Finding a crystal with a given density among crystals of the Cu3Au type

Of 13 crystals of the Cu3Au type, one was sought with a density of 7.07 g/cm³, within 0.40 g/cm³. The density was calculated candidate by candidate, using PBE in VASP.

The table gives the known mean atomic mass of every candidate.

| candidate | mean atomic mass (u) |
|---|---|
| Na3Mo | 41 |
| Ba3Sc | 114 |
| Sr3Mo | 90 |
| Mg3Re | 65 |
| Mo3Pb | 124 |
| Sc3Re | 80 |
| AuSi3 | 70 |
| LiSc3 | 35 |
| MoPb3 | 179 |
| Au3S | 156 |
| TlH3 | 52 |
| Rh3I | 109 |
| In3F | 91 |

Among crystals of the Cu3Au type, a higher mean atomic mass had mostly gone with a higher density in earlier results. The search was steered by this.

1. First candidate: Rh3I. Its density came out as 11.10 g/cm³.
2. Since the value was too high, the next candidate needed a lower mean atomic mass. Mg3Re, at 65 u, was run and gave 6.05 g/cm³.
3. Linear estimate from the last two results: target at a mean atomic mass of about 74 u. Closest remaining candidate was AuSi3 (70 u). Result: 7.14 g/cm³.

That matched the target of 7.07 g/cm³ within the tolerance, and the search among crystals stopped here.